I am looking for a crystal among 13 crystals of space group R3m that contain phosphorus whose band gap is 0.663 eV, give or take 0.040 eV. Each candidate is calculated separately with PBEsol in Quantum ESPRESSO. Before these calculations, all structures had been relaxed with PBE. The mean atomic mass of each candidate is known in advance, as listed here.

| candidate | mean atomic mass (u) |
|---|---|
| Al3Ga4As4P3 | 53.75 |
| Al5In2As5P2 | 57.22 |
| Ga3Sb2P5 | 60.76 |
| Al5As2P3 | 37.77 |
| Ga2In3As3P2 | 77.06 |
| Li2ZnCdP2 | 42.27 |
| In2AsP | 83.88 |
| AlGaSbP | 62.36 |
| GaIn3P4 | 67.26 |
| In5As3P2 | 86.08 |
| Al5B2As5P2 | 42.36 |
| GaInAsP | 72.61 |
| AlGaPN | 35.42 |

Earlier results for crystals of space group R3m that contain phosphorus show that those with a higher mean atomic mass mostly have a smaller band gap. This relation guides the choice among the candidates.

The first candidate is Al3Ga4As4P3, with a band gap of 0.888 eV. That is too high, so the next candidate should have a higher mean atomic mass. I chose AlGaSbP, whose mean atomic mass is 62.36 u. It gives 0.246 eV. A linear estimate from the last two results points to a mean atomic mass near 56.77 u. The closest remaining crystal is Al5In2As5P2, at 57.22 u, which gives 0.673 eV. That is within tolerance of the target, so this is the crystal the search was for.